## Finding a target density among crystals that contain oxygen

Among 12 crystals that contain oxygen, I searched for the one whose density is 6.2 g/cm³, with a tolerance of 0.2 g/cm³. I calculated the density for each candidate in turn using PBEsol in VASP. The table below lists the mean atomic mass of each candidate, which was already known.

| candidate | mean atomic mass (u) |
|---|---|
| IrRuO4 (P2_1/c) | 60 |
| Zn3AuSbO6 (R-3c) | 56 |
| HfSiSn2O8 (Cmmm) | 48 |
| Ca4P2O (I4/mmm) | 34 |
| Ti2GeO3 (P-6m2) | 36 |
| Ba2Ti3SnO9 (P4/mmm) | 45 |
| LuHfAlO5 (Amm2) | 58 |
| Ca2HfRuO6 (I4/m) | 46 |
| RbScTiO4 (I4mm) | 35 |
| MgTiBi2O6 (R-3) | 59 |
| Nd2BiO2 (I4/mmm) | 106 |
| InBiO3 (Cm) | 74 |

Since earlier results for crystals that contain oxygen show that a higher mean atomic mass mostly means a higher density, I used the mean atomic mass to decide where to look next.

The search started with Nd2BiO2, whose density turned out to be 8.4 g/cm³.

Since the result was above the target, I moved to a lower mean atomic mass and tried InBiO3 (74 u), which gave 7.7 g/cm³.

To bring the result down, I went to MgTiBi2O6, which has a lower mean atomic mass (59 u). Its result was 8.0 g/cm³.

The result of MgTiBi2O6 went against the trend I had assumed, which means the mean atomic mass does not explain everything. I continued with the remaining candidates. Because the result was too high, I looked for a lower mean atomic mass and chose Ba2Ti3SnO9 at 45 u. I got 6.1 g/cm³.

I took this crystal as the answer, having made four runs.